Calculations with MACE-MPA-0 in MACE 0.3.16, made one candidate at a time, are used to find which of 12 crystals of space group P4_2/nmc reaches a volume per atom of 9.396 Å³, within 0.600 Å³.

The candidates and their known values of mean atomic mass are these:

```
candidate	mean atomic mass (u)
SnO2	50.2
Li6CoO4	15.0
ZrO2	41.1
HfS2	80.9
HfO2	70.2
GdCo4B4	48.5
ZrSe2	83.1
Li6HgO4	27.8
Cd3P2	79.8
Hg3P2	132.7
TiO2	26.6
Li6CdO4	19.8
```

Among crystals of space group P4_2/nmc, a higher mean atomic mass has usually gone hand in hand with a larger volume per atom. That pattern steers the search.

For Cd3P2, the first crystal calculated, the volume per atom is 24.609 Å³. To bring the value down, the next choice has a lower mean atomic mass: Li6CoO4, at 15.0 u, giving 9.331 Å³. With that result, the search has found its crystal, after two runs.